At which biaxial strain in the (0001) plane does the density of GaAlP2 (R3m) reach 3.22 g/cm³, within 0.01 g/cm³? We answer this with PBEsol calculations in SIESTA 5.4.2. Runs are only possible at the settings -4.5, -3, -1.5 and 0 %.

Starting at 0 %, the result is 3.15 g/cm³.
The value so far is too low. Since stretching a crystal usually lowers its density, the next setting is -3 %, which gives 3.30 g/cm³.
A linear estimate from the last two points puts the target near -1.4 %. We run at -1.5 %, the closest setting, and get 3.22 g/cm³.
This is within the tolerance, so the search ends.

Below is the full list of runs described above, in chronological order.

```
strain (%),density (g/cm³)
0,3.15
-3,3.30
-1.5,3.22
```